Reaching a target volume per atom for LaPt5 (P6/mmm) by adjusting the biaxial strain in the (0001) plane

Here is our question. At which biaxial strain in the (0001) plane does the volume per atom of LaPt5 (P6/mmm) reach 19.60 Å³, within 0.07 Å³? We answer it with PBE calculations in CP2K. Only the following settings can be chosen for a run: -3, -1.5, 0, +1.5 and +3 %.

We begin at 0 %. The first run gives 19.10 Å³. The current value is too low. Here the physics helps, since stretching a crystal usually gives it more volume. The next setting is therefore +3 %. It gives 19.84 Å³. A linear estimate from the last two runs points to about +2.0 %. We cannot use that exact value. The closest setting is +1.5 %, and it gives 19.47 Å³. The settings +1.5 % and +3 % are neighbours. The target of 19.60 Å³ lies between their results. Neither result is within the tolerance, though. The closer one is +1.5 %, with 19.47 Å³. A straight line between the two results reaches the target at about +2.0 %.